The task is to find a crystal among 8 crystals that contain zinc whose minimum direct gap is 3.1 eV. A deviation of 0.1 eV is allowed. We calculate one candidate after another with PBE in GPAW.

The table below lists the volume per atom of each candidate from earlier calculations.

| candidate | structure | volume per atom (Å³) |
|---|---|---|
| MgZnO2 | P-4m2 | 12.26 |
| ZnTl2I4 | P2_1 | 43.15 |
| MgZnF4 | I4_1/amd | 10.64 |
| ZnAl4CdO8 | F-43m | 10.37 |
| Zn2SiGeN4 | Pc | 11.17 |
| ZnSe | P4_2/mnm | 24.79 |
| ZnCd2S3 | P3m1 | 23.91 |
| Zn2CdO3 | Imm2 | 13.64 |

Earlier data on crystals that contain zinc help here. In these, the minimum direct gap is mostly smaller where the volume per atom is larger. This tells us which candidate to try. We start with Zn2CdO3. The result is 0.2 eV. We are below the target. Next is ZnAl4CdO8, with a smaller volume per atom of 10.37 Å³. Its result is 3.1 eV. The value agrees with 3.1 eV within the tolerance. So this crystal is the one we wanted.